Which of 9 films with (110) faces has a net spin moment per atom of 1.909 μB within 0.050 μB? Candidates calculated in turn with optB86b-vdW using VASP. Before the runs, all structures had been relaxed with PBEsol.

Candidates with their density of states near the Fermi level, as calculated before:

| candidate | crystal structure | film | DOS within 0.2 eV of the Fermi level (states/eV per atom) |
|---|---|---|---|
| MnCo2Si(110) | – | 8 Å, Co at the surface | 0.712 |
| MnAl2Co(110) | – | 8 Å, Al at the surface | 0.833 |
| MnAlCoSn(110) | – | 8 Å, Sn at the surface | 0.712 |
| FeNi(110) | P4/mmm | 8.7 Å | 0.892 |
| MnCoRhSi(110) | – | 8 Å, Rh at the surface | 0.554 |
| FeCo2NiB2(110) | Fmm2 | 7.2 Å | 0.937 |
| MnCo(110) | CsCl type | 4.0 Å | 1.601 |
| MnFeCoPt(110) | P4mm | 8.0 Å | 0.896 |
| Mn2Fe2Co(110) | C2/m | 11.1 Å | 1.478 |

Previous results for films with (110) faces: higher density of states near the Fermi level, mostly larger net spin moment per atom. Used to order the candidates.

The first candidate, MnCo2Si(110), gives 1.093 μB. To bring the result up, FeCo2NiB2(110) is calculated next, with a higher density of states near the Fermi level of 0.937 states/eV per atom. It gives 0.728 μB. FeCo2NiB2(110) moved the result away from the target, against the rule of thumb. Density of states near the Fermi level does not decide alone. Search continues. To bring the result up, MnCo(110) is calculated next, with a higher density of states near the Fermi level of 1.601 states/eV per atom. It gives 1.891 μB. That meets the target of 1.909 μB, so this crystal is the one looked for. Stopped after three runs.